Screening crystals that contain magnesium for a given minimum direct gap

The task is to find, among 13 crystals that contain magnesium, one with a minimum direct gap within 0.10 eV of 2.40 eV. Each candidate requires a separate PBE calculation in VASP.

Earlier calculations give the following values of volume per atom for the candidates.

| candidate | volume per atom (Å³) |
|---|---|
| MgCd3Te4 (Amm2) | 35.79 |
| Sr2MgTeO6 (Fm-3m) | 12.87 |
| MgZn4O5 (Cm) | 12.34 |
| MgZn2Cd2Te5 (R3m) | 33.22 |
| Mg4CdS5 (R3m) | 23.65 |
| BaSrMgWO6 (F-43m) | 13.30 |
| MgCd2HgTe4 (Amm2) | 35.94 |
| LiMgF3 (Cmcm) | 10.21 |
| MgZnS2 (P3m1) | 21.63 |
| Mg3Se2S (P3m1) | 25.56 |
| MgCl2 (rutile) | 22.45 |
| MgGeO2 (Cmc2_1) | 12.38 |
| Mg2CdHgTe4 (Cm) | 35.47 |

Rule from earlier results, limited to crystals that contain magnesium: a larger volume per atom mostly goes with a smaller minimum direct gap. This rule guides the choice.

The first run, on Sr2MgTeO6, yields 2.24 eV.

Too low. Next: MgGeO2, with a smaller volume per atom (12.38 Å³). Result: 2.39 eV.

The tolerance is met, and this crystal is the one looked for. The search took two runs.